## Matching a target formation energy among crystals of space group P2/m that contain iridium

Here we search 9 crystals of space group P2/m that contain iridium for a formation energy of 0.22 eV/atom, to within 0.02 eV/atom. Each candidate is calculated in turn with PET-OMat-S, using UPET 0.3.1.

From previous calculations, the mean nearest-neighbour distance of every candidate is known. The table lists them.

| candidate | mean nearest-neighbour distance (Å) |
|---|---|
| CoIr2RuSi8 | 2.3821 |
| NiPdIrRuSi8 | 2.4106 |
| Al5Co2NiIr2 | 2.5090 |
| NiIr2RuSi8 | 2.4036 |
| NiIrRu2Si8 | 2.4075 |
| Cu2AgIr | 2.6748 |
| Ni3Cu3Ir2 | 2.5219 |
| CoNiIrRuSi8 | 2.3572 |
| Co4NiCu2Ir | 2.5167 |

The choice is guided by a trend seen earlier for crystals of space group P2/m that contain iridium: those with a larger mean nearest-neighbour distance tend to have a higher formation energy.

For the first candidate, NiIr2RuSi8, the calculated formation energy is -0.42 eV/atom.

That is too low, so a crystal with a larger mean nearest-neighbour distance is next: Cu2AgIr, whose mean nearest-neighbour distance is 2.6748 Å. It gives 0.22 eV/atom.

This crystal meets the target, so the search is done.